Screening of crystals that contain scandium for a chosen volume per atom

I searched 13 crystals that contain scandium for a volume per atom of 30.7 Å³ within 0.3 Å³. The volume per atom of each candidate was computed individually with PBE in VASP. For all candidates the mean atomic mass is known beforehand, as shown here.

\begin{tabular}{lrr}
\hline
candidate & structure & mean atomic mass (u) \\
\hline
ScGaBi2O6 & R3 & 62.86 \\
ScAl2GaN4 & P4mm & 28.08 \\
CsKNaScF6 & Pmmm & 35.39 \\
ScMnGa3 & P4/mmm & 61.81 \\
Sc2AlRu & P4/mmm & 54.49 \\
ScInCdC2 & P-4m2 & 59.24 \\
Sc2Ga3InN6 & Cm & 41.50 \\
Sc2BC2 & I4/mmm & 24.95 \\
ScNbO4 & Cmc2\_1 & 33.64 \\
LaSc2 & cubic Laves & 76.27 \\
Sc2GaIn2N5 & R3m & 45.93 \\
ScGaP2 & P4/mmm & 44.16 \\
ScNbN2O & Cmmm & 36.38 \\
\hline
\end{tabular}

Among crystals that contain scandium, a higher mean atomic mass has mostly gone with a larger volume per atom in earlier results. This guided the choice of candidates.

A first calculation for ScMnGa3 gave 16.4 Å³. This is too low, so I turned to a crystal with a higher mean atomic mass: LaSc2, whose mean atomic mass is 76.27 u. It gave 30.6 Å³. With this result inside the tolerance, this crystal is the one sought, found after two runs.